We seek the biaxial strain in the (11-20) plane at which Y2ZnO4 (R3m) has a minimum direct gap of 2.601 eV. A deviation of 0.004 eV is accepted. The minimum direct gap is calculated with revPBE, using Quantum ESPRESSO. The structures used here come from an earlier relaxation with PBE. Calculations are available only at the following settings: -4.5, -3, -1.5 and 0 %.

The first setting is 0 %. It gives 2.450 eV. The value from the first run is too low. That run used the outermost setting, so nothing lies further in that direction. We therefore turn to -1.5 %, and obtain 2.534 eV. Drawing a straight line through the last two points, we expect the target near -2.7 %. The run at -3 %, the nearest setting, gives 2.591 eV.

The direction was correct, yet the target was not reached. We continue to -4.5 %. The result is 2.602 eV. With 2.602 eV at -4.5 %, the target is met. The search is finished after four runs. If we interpolate between the runs, exactly 2.601 eV corresponds to about -4.36 %.